Crystals of space group Imma: locating a crystal with a chosen formation energy

We search 13 crystals of space group Imma for a formation energy of -1.87 eV/atom. The tolerance is 0.05 eV/atom. Candidates are calculated one after the other with PBE+U in VASP.

Known values of volume per atom from earlier calculations:

| candidate | volume per atom (Å³) |
|---|---|
| RbVCuF5 | 16.26 |
| CsMnAgF6 | 17.77 |
| RbHoFeF6 | 19.68 |
| ZnCrCoO4 | 10.27 |
| MnTlAg2F7 | 16.14 |
| KAlCoF6 | 14.48 |
| Li2MgNiF7 | 11.54 |
| ScMn2O4 | 12.22 |
| Li2MnSnO4 | 10.81 |
| VZn2O4 | 11.10 |
| Cr2Te2O7 | 12.82 |
| CsVCdF6 | 18.51 |
| CsMnZnF6 | 16.58 |

In earlier results for crystals of space group Imma, a lower formation energy mostly comes with a larger volume per atom. Candidates are chosen with this in mind. First, MnTlAg2F7: the formation energy is -2.04 eV/atom. Since the value is too low, we try KAlCoF6. Its volume per atom of 14.48 Å³ is smaller. The result is -3.23 eV/atom. The value for KAlCoF6 moved away from the target. Thus volume per atom is not the only factor. We go on. Since the value is too low, we try ZnCrCoO4. Its volume per atom of 10.27 Å³ is smaller. The result is -1.88 eV/atom. The result is close enough to -1.87 eV/atom, so this is the crystal looked for.